We want the strain along [110] under uniaxial stress at which GePbC2 (P-4m2) has a maximum zone-centre phonon frequency without LO shift of 626 cm⁻¹, give or take 1 cm⁻¹. I used PBE+D3 in CP2K to find it. I can only run it at -2, -1, 0, +1 and +2 %.

Starting at 0 %, I got 618 cm⁻¹. This is too low. I needed a second point to see the direction. At +2 % I get 609 cm⁻¹. Drawing a straight line through the last two points puts the target near -1.8 %. The nearest setting I can use is -2 %. It gives 626 cm⁻¹. So the answer is -2 %, where the result is 626 cm⁻¹. The search took three runs.